**A target mean nearest-neighbour distance among crystals that contain zinc**

Let's search 11 crystals that contain zinc for one whose mean nearest-neighbour distance comes to 2.1309 Å, within 0.0200 Å, calculating one candidate at a time with SevenNet-0 in SevenNet. The table gives the mean atomic mass for all the candidates, known beforehand.

| candidate | structure | mean atomic mass (u) |
|---|---|---|
| ZnGeAsP | R3m | 60.98 |
| Li2Zn2PN | R3m | 31.60 |
| ZnGeO3 | Pnma | 37.20 |
| MnZn4S5 | P3m1 | 47.68 |
| ZnCdF4 | I4_1/amd | 42.30 |
| Zn5Se2S3 | Cm | 58.10 |
| Zn2CdS3 | Cmc2_1 | 56.56 |
| CaZn2 | P6/mmm | 56.95 |
| Zn2Sn2SbP3 | C2 | 72.86 |
| ZnCdSiGeO6 | R3 | 37.45 |
| ZnCu5O6 | P-3m1 | 39.93 |

So for crystals that contain zinc, earlier results say the mean atomic mass and the mean nearest-neighbour distance mostly rise together. A higher mean atomic mass tends to mean a larger mean nearest-neighbour distance, and we pick on that basis.

We start with Zn2CdS3, whose mean nearest-neighbour distance comes out as 2.3974 Å.

The result exceeds the target, and the search turns to a lower mean atomic mass. The choice is ZnCdF4, at 42.30 u, which yields 2.2492 Å.

That is too high, so a crystal with a lower mean atomic mass comes next: ZnGeO3, with a mean atomic mass of 37.20 u. It gives 1.9464 Å.

Taking a straight line through the last two results, the target lands at a mean atomic mass near 40.31 u, so we try ZnCu5O6, at 39.93 u, and get 2.1267 Å.

This is the crystal that meets 2.1309 Å, and we stop.